Task: find the biaxial strain in the (0001) plane at which VAlO3 (R32) has a volume per atom of 9.309 Å³ (tolerance 0.008 Å³). Calculations are run with PBEsol in VASP. Only the settings 0, +0.5, +1 and +1.5 % are available for calculation.

The first run is made at +1.5 %. Result: 9.366 Å³.

The value so far is too high. Since stretching a crystal usually gives it more volume, the next setting was taken on the side this indicates: +1 %, which gave 9.313 Å³. This falls within the tolerance, so no further settings were tried.